### Finding the share of Ti replaced by Nb that gives Ti3Co4Ag (C2/m) a chosen density of states near the Fermi level

This section follows a search for the share of Ti replaced by Nb at which the density of states near the Fermi level of Ti3Co4Ag (C2/m) equals 0.790 states/eV per atom within 0.007 states/eV per atom, using PBEsol in the unnamed code. The calculations can only be run at the following settings: 0, 33.3, 66.7, 83.3 and 100 %.

At 83.3 %, the starting point, the result is 0.909 states/eV per atom. That is too high, and a single run does not show which way to move, so a second run follows at 66.7 %. It gives 0.863 states/eV per atom. The linear estimate from the last two runs is about 40 %. The nearest available setting is 33.3 %, and there the value is 0.860 states/eV per atom. The change was in the right direction, yet too small. Going further, to 0 %, gives 0.792 states/eV per atom. Since this lies within the tolerance, no further runs are needed. In total the search took four runs.